**Progress report: searching crystals of space group Cm for a given band gap**

My aim is a crystal among 15 crystals of space group Cm with a band gap of 0.79 eV, give or take 0.06 eV. I run PBE calculations in GPAW for one candidate after another.

Here are the known values of the formation energy for the candidates, taken from earlier calculations.

| candidate | formation energy (eV/atom) |
|---|---|
| Si3GeC6 | 0.524 |
| Zn2Al3InO8 | -2.212 |
| W2MoSi4Ge2 | -0.239 |
| ZnCd3Se4 | -0.636 |
| InAlN2 | -0.542 |
| Si2Ge5Sn | 0.039 |
| Ti3Ge3SnC | -0.106 |
| Si11Ge | 0.007 |
| Ge2BiSb3Te8 | 0.000 |
| Si3Ge5 | 0.037 |
| Hf3W4Si5 | -0.077 |
| Si3Ge7 | 0.016 |
| In2TeS | -0.380 |
| MgZn3Se4 | -0.835 |
| ZnCdSn2O6 | -1.413 |

I used a trend from earlier results for crystals of space group Cm. Those with a higher formation energy mostly have a smaller band gap.

Starting with Si3GeC6, I get 0.00 eV for the band gap.

Since the result is too low, I moved to In2TeS, whose formation energy is lower at -0.380 eV/atom. The result is 0.80 eV.

This crystal is the one that matches the target of 0.79 eV, so the search is complete.